### Screening crystals of space group P4/mmm for a target basal-plane Drude plasma energy

Our question: which of 10 crystals of space group P4/mmm has a basal-plane Drude plasma energy of 3.8 eV, within 0.2 eV? We calculate the basal-plane Drude plasma energy for one candidate at a time, with PBE in VASP.

The table below lists the Fermi velocity for each candidate. These values come from earlier calculations.

| candidate | mean Fermi velocity (×10⁵ m/s) |
|---|---|
| TaCo2Ag | 4.1 |
| TiMo | 4.0 |
| Al3Cu | 11.1 |
| LiBi | 12.7 |
| ZrTaC2 | 7.4 |
| Co2IrRu | 3.9 |
| NiAu | 2.8 |
| Ti2AlRu | 2.1 |
| CoNiSn2 | 3.5 |
| CoNiB2 | 4.2 |

For crystals of space group P4/mmm, past results show a trend. When the Fermi velocity is higher, the basal-plane Drude plasma energy is mostly higher as well. We let this guide the search.

Candidate one is CoNiB2, with a result of 6.5 eV. Above the target, so the next candidate should have a lower Fermi velocity. Ti2AlRu, at 2.1 ×10⁵ m/s, gives 3.8 eV. So this is the crystal that matches the target of 3.8 eV. The search ends.